The band gap of LaYAl2O6 (I-42m) should come to 5.39 eV, give or take 0.01 eV. We vary the strain along [001] under uniaxial stress and compute the band gap with HSE06 in the unnamed code. The relaxed structures come from PBEsol. The search is limited to -4.5, -3, -1.5 and 0 %. Runs at other settings are not possible.

The first run, at 0 %, gives 5.20 eV. The first run used an end setting and gave a value that was too low. Only settings on one side remain. The next is -3 %, which gives 5.40 eV. That is close enough to 5.39 eV. The search stops after two runs. For exactly 5.39 eV, interpolation gives about -2.85 %.